The Poisson's ratio of SiGe (wurtzite) is to be brought to 0.235, within 0.002, by choice of the biaxial strain in the (0001) plane. Runs at several settings are calculated with PBEsol in Quantum ESPRESSO. Runs can be performed at the following settings only: -2.4, -1.6, -0.8 and 0 %.

At 0 %, a value of 0.215 is found in the first run. Too low a value was returned by the first run, made at an extreme setting. This left settings on a single side, of which −0.8 % was taken next. It gave 0.226. The last two runs are joined by a straight line, which meets the target at about −1.45 %. The nearest setting, −1.6 %, gives 0.236. Since the tolerance is satisfied, the search stops at this point, after three runs.